The search seeks, among 10 films that contain magnesium, one with an ionisation energy of 4.01 eV to within 0.10 eV, calculating each candidate in turn with PBEsol in VASP. The table lists the band gap of each candidate as obtained in earlier calculations.

| candidate | crystal structure | film | band gap (eV) |
|---|---|---|---|
| MgZn4S5(100) | I-4 | 4.3 Å | 2.17 |
| MgSiN2(110) | I-42d | 6.5 Å | 2.36 |
| KMgAs(11-20) | P6_3mc | 6.7 Å | 0.75 |
| MgZnCdO3(11-20) | P3m1 | 6.2 Å | 1.00 |
| MgCd2O3(11-20) | P3m1 | 3.4 Å | 1.76 |
| Mg3Se2S(100) | I-4m2 | 6.2 Å | 2.61 |
| Mg2ZnO3(010) | Immm | 8.5 Å | 2.48 |
| MgSiO3(001) | C2/m | 5.5 Å | 2.86 |
| MgSnSb2(11-20) | R3m | 4.6 Å | 0.84 |
| Mg2Pt3O8(0001) | R-3m | 9.7 Å | 1.71 |

Earlier results for films that contain magnesium show that those with a larger band gap mostly have a higher ionisation energy, which guides the choice of candidates.

The first calculation, of Mg3Se2S(100), yields 5.89 eV.

To lower the result, MgZnCdO3(11-20), with a smaller band gap of 1.00 eV, is calculated next: 5.24 eV.

Too high, so the search turns to a smaller band gap, choosing KMgAs(11-20) (0.75 eV), which gives 3.79 eV.

From the last two results, a linear estimate gives a band gap of about 0.79 eV. The closest candidate left is MgSnSb2(11-20) (0.84 eV), which gives 5.09 eV.

The results so far and the search rule place the sought crystal at a band gap between 0.75 eV and 0.84 eV, but none of the remaining candidates falls in this range. The closest result, 3.79 eV, was obtained for KMgAs(11-20).